The question is which biaxial strain in the (0001) plane brings the band gap of WMoTe2Se2 (P3m1) to 0.44 eV within 0.02 eV. It is answered by runs with LDA in GPAW. The geometries come from an earlier relaxation with rVV10. Runs are possible only at 0, +0.75, +1.5 and +2.25 %.

The search starts at 0 %. The result is 0.49 eV.

At the extreme setting of the first run, the value is too high. This leaves settings on one side only. The search moves to +0.75 %. It gives 0.38 eV.

No setting meets the target. The target 0.44 eV falls between the results for 0 % and +0.75 %, which are neighbours. Both miss the tolerance. The nearer one is 0 %, at 0.49 eV. Linear interpolation gives about +0.34 %.